Starting from 9 crystals of space group R3m that contain selenium, candidates were calculated one by one with HSE06 in the unnamed plane-wave code to find one with a band gap of 1.33 eV, within 0.03 eV. Relaxed structures were taken from prior PBE calculations.

The mean atomic mass was available for all candidates before the search and is shown in the following table.

| candidate | mean atomic mass (u) |
|---|---|
| ZnHgSe2 | 105.98 |
| Zn2Cd2Te3Se | 102.17 |
| Zn4CdHg3Se8 | 100.47 |
| Mg2Zn3Te3Se2 | 78.55 |
| Zn4Cd3HgSe8 | 89.44 |
| Zn2Pb2Te3Se | 125.87 |
| Sn4Se3S5 | 72.67 |
| NbCu3Se3S | 69.06 |
| Zn3Cd2Te3Se2 | 96.17 |

For crystals of space group R3m that contain selenium, earlier results indicated that the band gap is mostly smaller where the mean atomic mass is higher. This was used to pick candidates.

1. First, Zn2Pb2Te3Se was calculated, giving 1.25 eV.
2. Being too low, this pointed to a crystal with a lower mean atomic mass. The choice was ZnHgSe2, with 105.98 u, and it gave 0.64 eV.
3. ZnHgSe2 did not follow the rule of thumb, and its result lay further from the target. The mean atomic mass was thus not all that counted, and the search went on. To raise the value, a lower mean atomic mass was needed. Mg2Zn3Te3Se2, with a mean atomic mass of 78.55 u, came next and gave 1.58 eV.
4. From the last two results, a straight line pointed to a mean atomic mass of about 85.85 u. The remaining crystal closest to this was Zn4Cd3HgSe8, with 89.44 u. Its result was 1.32 eV.

This crystal met the target of 1.33 eV and was therefore the one sought.